Which pressure gives NbRu3O8 (Cmmm) the lattice parameter c we want?

At which pressure does the lattice parameter c of NbRu3O8 (Cmmm) reach 5.708 Å, within 0.003 Å? I answer this with PET-OMat-S calculations in UPET. Keep in mind that the calculations cover just 0, 2, 4 and 6 GPa. Values in between were not computed.

At 0 GPa, the first result is 5.762 Å. The value so far is too high. Since pressure usually shortens the lattice parameters, I know which side to search on, and I try 4 GPa next. It gives 5.726 Å. According to a linear estimate from the last two runs, about 6.0 GPa should hit the target. The nearest available choice is 6 GPa. It yields 5.709 Å. The result lies within the tolerance, so I am done after three runs.